### Screening of films that contain cobalt for ionisation energy

Calculations with PBEsol in VASP 6.6.1, made for one candidate at a time, are used to identify which of 11 films that contain cobalt has an ionisation energy of 3.71 eV, within 0.07 eV. Each candidate's mean nearest-neighbour distance, from earlier calculations, appears in the table below.

```
candidate         crystal structure    film  mean nearest-neighbour distance (Å)
NbCoPb(110)            half-Heusler  10.6 Å                                2.496
NaCo2AgO4(010)                 C2/m   5.7 Å                                1.970
CoAgO2(11-20)                  R-3m   5.7 Å                                1.891
Li2FeCoO4(010)                 C2/m   5.6 Å                                1.904
TiCoBi(110)            half-Heusler   8.4 Å                                2.400
CoNiB2(110)                    Amm2   4.1 Å                                1.886
Y2CoAgBi2(11-20)                R3m   9.3 Å                                2.696
CoSbS(001)                    P2_13   8.6 Å                                2.265
Ti2CoAuGe2(100)              Pmn2_1   7.6 Å                                2.421
AlCoO3(0001)                    R-3  12.9 Å                                1.830
CoAs2(010)                   P2_1/c   5.8 Å                                2.266
```

Previous results show a trend within films that contain cobalt: a larger mean nearest-neighbour distance mostly goes with a lower ionisation energy. The search uses this to choose. Calculation begins with CoNiB2(110), which gives 5.41 eV. Because the last result is too high, Y2CoAgBi2(11-20) is chosen next for its larger mean nearest-neighbour distance, 2.696 Å. It yields 3.69 eV. At 3.69 eV, the result for Y2CoAgBi2(11-20) lies within the tolerance, completing the search after two runs.